Aim: find the pressure at which Ga8SeS7 (P3m1) has a density of 4.16 g/cm³, within 0.01 g/cm³, using PBE+D3(BJ) in GPAW. We can run at 0, 0.5, 1 and 2 GPa only.

The first run, at 2 GPa, gives 4.25 g/cm³. Because pressure raises the density, a value that is too high points to 1 GPa as the next setting. It gives 4.16 g/cm³. With this result inside the tolerance, the search is complete.